The aim is to find, among 15 crystals that contain arsenic, one with a maximum atomic spin moment of 2.272 μB to within 0.100 μB. Each candidate was calculated in turn with PBE in VASP 6.6.1.

For each candidate, the density of states near the Fermi level from earlier calculations is as follows:

```
candidate      structure  DOS within 0.2 eV of the Fermi level (states/eV per atom)
GdYAs2              R-3m                                                       0.10
Mn3Ni3AsP2           P-6                                                       0.68
MnPtAs      half-Heusler                                                       0.28
Na2Mn2SbAs          P4mm                                                       0.65
Y2AlCo2As           P4mm                                                       0.85
YMnAs2            P4/nmm                                                       0.43
MnFeAs2O6            R3m                                                       0.22
TiGaInAs3           P3m1                                                       0.51
LaCrAsO           P4/nmm                                                       0.34
YFeAsS            P4/nmm                                                       0.57
CsKFe4As4           Cmmm                                                       0.81
MnCuAs            P4/nmm                                                       0.29
Cr2AsP             P-6m2                                                       0.65
BaCo2As2          I4/mmm                                                       0.72
LaCoAsO           P4/nmm                                                       0.32
```

Going by earlier results for crystals that contain arsenic, candidates with a higher density of states near the Fermi level should mostly have a smaller maximum atomic spin moment, so the choice is made on that basis.

1. We began with MnFeAs2O6, which gives 3.765 μB.
2. Too high. A higher density of states near the Fermi level should help, so YMnAs2 (0.43 states/eV per atom) comes next, giving 1.922 μB.
3. A linear estimate from the last two points suggests a density of states near the Fermi level near 0.39 states/eV per atom. The closest remaining candidate is LaCrAsO, at 0.34 states/eV per atom, giving 2.297 μB.

That identifies the crystal sought, and no further candidates are needed.